Target transverse strain of WMo (Pmm2) and the strain along [010] under uniaxial stress that yields it

This section determines the strain along [010] under uniaxial stress that gives WMo (Pmm2) a transverse strain of -0.341 %, within 0.070 %, from PBEsol calculations in the unnamed code. The available settings are limited to -2.4, -1.2, +1.2 and +2.4 %.

We start at +2.4 % and obtain -0.688 %.

The current value is too low. Since a crystal that is stretched in one direction usually shrinks across it, the next run uses +1.2 % and gives -0.365 %. This lies within the tolerance of the target, and the search ends here.